This search covers 10 crystals that contain germanium and targets a band gap of 6.98 eV within 0.20 eV. The band gap is calculated for each candidate in turn, with PBE0 in VASP. All structures had been relaxed with PBE before these calculations.

The mean atomic mass is already known for each candidate and is listed below.

| candidate | mean atomic mass (u) |
|---|---|
| Ag4GeCS6 (Cm) | 59 |
| Si5Ge3 (C2/c) | 45 |
| Mg8SiGe3 (Pm-3m) | 37 |
| Mg2SiGeO6 (R3) | 25 |
| Ge4SeS3 (Pm) | 58 |
| Si3GeO8 (C2) | 24 |
| Ba3Sr3Ge2S2 (P-4m2) | 88 |
| SiGe5N8 (I-4) | 36 |
| HfGeO3 (Amm2) | 60 |
| ZnGeN2 (R3m) | 42 |

We are guided by a trend from earlier results for crystals that contain germanium: a higher mean atomic mass mostly comes with a smaller band gap.

The first result, for Si3GeO8, is 7.33 eV. To bring the value down, the search moves to a higher mean atomic mass and takes Mg2SiGeO6 (25 u), which gives 6.98 eV. This crystal fits the search, and no further candidates need to be checked.